Band gap across crystals that contain gallium

Goal: find, among 13 crystals that contain gallium, a crystal whose band gap is 2.49 eV within 0.10 eV. Calculations use optB88-vdW in CP2K, one candidate at a time. Mean nearest-neighbour distances for each candidate, from earlier calculations:

```
candidate   structure  mean nearest-neighbour distance (Å)
GaAlN2            R3m                                 1.92
GaBN2            P3m1                                 1.66
GaInSeS           R3m                                 2.54
GaTe              R3m                                 2.60
AlGaS3           Imma                                 2.32
AlGa2As2P       I-4m2                                 2.44
GaInS3       P6_3/mmc                                 2.48
AlGa4Sb5          R3m                                 2.70
Ga2Ge2Te5          Cm                                 2.76
GaInTeS          Fmmm                                 2.83
GaInS2          P-3m1                                 2.47
Al5Ga2As6P         Cm                                 2.45
GaCuTe2         I-42d                                 2.64
```

Previous data on crystals that contain gallium link a larger mean nearest-neighbour distance to a smaller band gap in most cases, and that steers which candidate comes next.

1. A first calculation on GaInS3 returns 0.00 eV.
2. With the value too low, GaBN2 comes next for its smaller mean nearest-neighbour distance of 1.66 Å, and it gives 3.12 eV.
3. A linear estimate from the last two results places the target near a mean nearest-neighbour distance of 1.83 Å. The closest remaining candidate is GaAlN2 (1.92 Å), which gives 2.53 eV.

This is the crystal we were looking for, so the search stops here.